Dependence of the mean nearest-neighbour distance of Al3Ir (P6_3/mmc) on biaxial strain in the (0001) plane

Calculations with r2SCAN, carried out in the unnamed code, are used to find the biaxial strain in the (0001) plane that brings the mean nearest-neighbour distance of Al3Ir (P6_3/mmc) to 2.4856 Å, within 0.0020 Å. Of all possible settings, only -4.5, -3, -1.5 and 0 % are covered by calculations.

Starting at 0 % yields 2.5095 Å. It is known that stretching a crystal usually moves its atoms apart. With the current value too high, the next run uses -1.5 % and yields 2.4971 Å. A straight line through the last two runs reaches the target at about -2.9 %. The nearest available setting is -3 %, which gives 2.4852 Å. Here the result is close enough to 2.4856 Å to fall within the tolerance, which ends the search.